Using GPAW with rSCAN, we calculate the volume per atom of one candidate at a time until one of the 11 crystals that contain silicon comes within 0.50 Å³ of 9.12 Å³. The mean atomic mass of all candidates is known beforehand and is given in the table.

| candidate | structure | mean atomic mass (u) |
|---|---|---|
| SiGeO4 | Cmmm | 27.45 |
| HfSiC2 | P-4m2 | 57.65 |
| SiPbC2 | P3m1 | 64.83 |
| Si5Sn | P3m1 | 43.19 |
| SiGe | P-3m1 | 50.36 |
| SiSn | Fmmm | 73.40 |
| ZnAlGaSiAs4 | I-4 | 61.23 |
| Ti5NiSi2B | Amm2 | 40.56 |
| Ti3NiSi4 | Pmc2_1 | 39.33 |
| Ge2SiN4 | spinel | 32.77 |
| Si3Ge | P-4m2 | 39.22 |

Earlier results for crystals that contain silicon suggest a trend: a higher mean atomic mass usually comes with a larger volume per atom. The choice of candidates follows this trend.

We begin with SiGeO4, which gives 8.56 Å³. Since we are below the target, we move to a higher mean atomic mass. The candidate is Ge2SiN4 (32.77 u), and it gives 9.32 Å³. This result agrees with 9.12 Å³ within the tolerance, and the search ends with this crystal after two runs.